Target: a Debye temperature of 159.2 K, within 4.0 K, among 12 crystals of space group Pm that contain antimony. Each candidate is calculated with PET-OMat-S in UPET, one after the other. The following table lists the mean nearest-neighbour distance for each candidate, taken from earlier calculations.

<table>
<tr><th>candidate</th><th>mean nearest-neighbour distance (Å)</th></tr>
<tr><td>AlIn7Sb2N6</td><td>2.1970</td></tr>
<tr><td>AlIn7Sb2P6</td><td>2.5648</td></tr>
<tr><td>AlIn3SbN3</td><td>2.0581</td></tr>
<tr><td>Al4Ga2Sb3P3</td><td>2.4808</td></tr>
<tr><td>Al6Sb3As2P</td><td>2.5248</td></tr>
<tr><td>AlGaSbN</td><td>2.1430</td></tr>
<tr><td>Fe3NiSb3As5</td><td>2.4107</td></tr>
<tr><td>AlIn7Sb2As6</td><td>2.6539</td></tr>
<tr><td>AlGa5Sb3As2P</td><td>2.5122</td></tr>
<tr><td>Al3In5Sb6AsP</td><td>2.6571</td></tr>
<tr><td>Al3GaInSb5</td><td>2.7094</td></tr>
<tr><td>AlGaTl4Sb6</td><td>2.8016</td></tr>
</table>

Among crystals of space group Pm that contain antimony, a larger mean nearest-neighbour distance mostly goes with a lower Debye temperature, according to earlier results. This guides the choice of candidates.

The first candidate is Al3GaInSb5, with a Debye temperature of 243.3 K. Since the value is above the target, a crystal with a larger mean nearest-neighbour distance is chosen next. This is AlGaTl4Sb6, at 2.8016 Å, and it gives 160.1 K. This crystal is the one that was looked for, and the search ends after two runs.